**Search over pressure for a chosen Fermi velocity of LiVSe2 (R-3m)**

Calculations with PBEsol in GPAW 26.7.0 were used to find at which pressure the Fermi velocity of LiVSe2 (R-3m) came to 0.88 ×10⁵ m/s, within 0.01 ×10⁵ m/s. The runs were restricted to the following settings: 0, 2, 4 and 6 GPa.

The run at 0 GPa came first and gave 0.86 ×10⁵ m/s. The first run, at an extreme setting, had fallen short of the target. With only one direction open, 2 GPa came next. Its result was 0.88 ×10⁵ m/s. This lay within the tolerance, and no further settings were tried.